Finding the pressure at which KLaAs (Imm2) reaches a target lattice parameter c

To find the pressure at which the lattice parameter c of KLaAs (Imm2) is 16.47 Å, within 0.02 Å, I ran a series of calculations with PET-MAD-S 1.6 in UPET. Runs are possible only at 0, 2, 4 and 6 GPa, so that is the set of settings to choose from.

The first setting was 0 GPa, with a result of 16.59 Å. The value so far was too high, and since pressure usually shortens the lattice parameters, the next setting had to lie on the side that corrects this. I chose 4 GPa, which gave 16.35 Å. The last two runs, joined by a straight line, point to about 2.0 GPa. I ran the nearest setting available, 2 GPa, which came out at 16.46 Å. Since this lies within the tolerance, the search was complete after three runs.